## Screening crystals of space group Amm2 for a crystal with a given formation energy

Using MACE-MPA-0 in MACE 0.3.16, we calculate the formation energy of 15 crystals of space group Amm2 one by one until a value of −1.7457 eV/atom, within 0.1000 eV/atom, turns up. We start from the mean nearest-neighbour distance of each candidate, known from earlier calculations:

| candidate | mean nearest-neighbour distance (Å) |
|---|---|
| SrNd4PbO8 | 2.374 |
| Zr3TiN4O2 | 1.986 |
| NaLaRu2O6 | 2.096 |
| NbPb2SbO6 | 2.014 |
| Zn7CdO8 | 2.014 |
| Ni2Pd4Sn3 | 2.634 |
| Mg2ZnCdO4 | 2.007 |
| NiPtSi | 2.353 |
| Zn3CdSeS3 | 2.417 |
| Zr2GeSnO8 | 1.983 |
| ZrHfCo4Si3Ge | 2.367 |
| In2Cu3Ag | 2.713 |
| Ta2WCN2 | 2.199 |
| Mn5Ir2Mo | 2.541 |
| Ba2SrTi3O9 | 2.063 |

Among crystals of space group Amm2, a larger mean nearest-neighbour distance has mostly gone with a higher formation energy in earlier results, and this guides which candidate we try. The first candidate is Zr3TiN4O2, with a formation energy of −2.0500 eV/atom. The result is below the target, which points to a crystal with a larger mean nearest-neighbour distance. For Ba2SrTi3O9, with a mean nearest-neighbour distance of 2.063 Å, the value obtained is −3.2499 eV/atom. Contrary to the rule of thumb, Ba2SrTi3O9 takes us further from the target. The mean nearest-neighbour distance is clearly not the only factor, and we continue. Because the result is too low, Zn3CdSeS3 is calculated next. Its mean nearest-neighbour distance of 2.417 Å is larger, and it yields −0.7138 eV/atom. A linear estimate based on the last two results gives a mean nearest-neighbour distance of about 2.273 Å. The closest remaining candidate, Ta2WCN2 with 2.199 Å, gives −0.5942 eV/atom. This step, to Ta2WCN2, went against the expected trend and away from the target. So the mean nearest-neighbour distance is only part of the picture, and the search continues. To lower the result, we choose NaLaRu2O6, whose mean nearest-neighbour distance of 2.096 Å is smaller. The calculation gives −1.8133 eV/atom. The value is within the tolerance, so the search ends with this crystal after five runs.